The biaxial strain in the (0001) plane at which Sc2Ta2Al3 (P6/mmm) reaches the in-plane stress I was after

Using PBEsol in GPAW, I looked for the biaxial strain in the (0001) plane at which the in-plane stress of Sc2Ta2Al3 (P6/mmm) equals -2.80 GPa to within 0.30 GPa. I could only run the calculations at -1, -0.5, +0.5 and +1 %, so the answer has to come from those settings.

The first calculation, at +1 %, comes out at 2.73 GPa. So far the value was too high. It is well established that more stretching needs more tensile stress, so the next setting to try was -0.5 %, and it gave -1.46 GPa.

By a straight line through the last two points, the target should lie around -0.98 %. At -1 %, the nearest setting, the result is -2.97 GPa. This falls within the tolerance, and I stopped there.